### Adjustment of biaxial strain in the (111) plane to a target in-plane stress in ZnCu (CsCl type)

The target is an in-plane stress of 3.9 GPa for ZnCu (CsCl type), with a tolerance of 0.4 GPa. The biaxial strain in the (111) plane is varied between runs, each calculated with PBEsol in VASP 6.6.1. At settings other than -1.5, -0.75, +0.75 and +1.5 %, no runs could be done.

A first run is made at -1.5 %. It gives -4.7 GPa. The current result is too low, and more stretching needs more tensile stress. This fixes the side on which the next setting is chosen. At +0.75 % the calculation gives 1.9 GPa. Drawing a straight line through the two most recent results gives an estimate of about +1.43 %. At the nearest available setting, +1.5 %, the value is 3.9 GPa. The result therefore agrees with the target of 3.9 GPa within the tolerance, and no further run is needed.